## Finding the biaxial strain in the (0001) plane that gives SiGe (P3m1) the wanted volume per atom

We look for the biaxial strain in the (0001) plane at which SiGe (P3m1) has a volume per atom of 21.517 Å³, within 0.040 Å³, and run Tersoff calculations in LAMMPS to find it. We can run the calculations only at -0.8, 0, +0.8 and +1.6 %.

The first run, at 0 %, gives 21.275 Å³.

So far the result is too low. We know that stretching a crystal usually gives it more volume, so the next run uses +0.8 % and gives 21.540 Å³.

That is close enough to the target of 21.517 Å³, and the search ends.

Interpolation between the runs places an exact 21.517 Å³ at roughly +0.731 %.